The target is a band gap of 3.598 eV, within 0.200 eV, among 15 crystals that contain silicon. We evaluate the candidates singly with PBE+D3 in GPAW. A relaxation with PBE precedes these calculations and fixes the structures.

We start from the mean atomic mass, which the table gives for each candidate.

```
candidate          mean atomic mass (u)
Si3GeC2 (Cmc2_1)                  30.15
Si2GeSn3Se12 (P1)                 79.59
Si2GeN4 (Pm)                      26.40
SiGeN2O (P2_1)                    28.95
Mg4SiSnO8 (P2/m)                  26.57
Si2GeO6 (C2)                      24.98
SiO2 (P3_121)                     20.03
MgSiP2 (I-42d)                    28.58
Si3GeSn2N8 (Pm)                   36.17
SiGeO4 (P2_1)                     27.45
SiGeSn2O8 (P2/m)                  38.84
Si2SnO6 (C2)                      30.10
Si2SnO6 (C222)                    30.10
SiC (rock salt)                   20.05
Si2GeO6 (C222)                    24.98
```

The choice follows a trend in earlier results for crystals that contain silicon: a higher mean atomic mass usually comes with a smaller band gap.

1. For Si2GeO6 (C222), the first candidate, we obtain a band gap of 4.485 eV.
2. Since the value lies above the target, we choose a higher mean atomic mass and calculate Si3GeC2 (30.15 u), which gives 0.000 eV.
3. A linear estimate from the last two results suggests a mean atomic mass of about 26.00 u. Among those left, Si2GeN4 is nearest, at 26.40 u. Its result is 3.460 eV.

The search therefore ends with this crystal after three runs.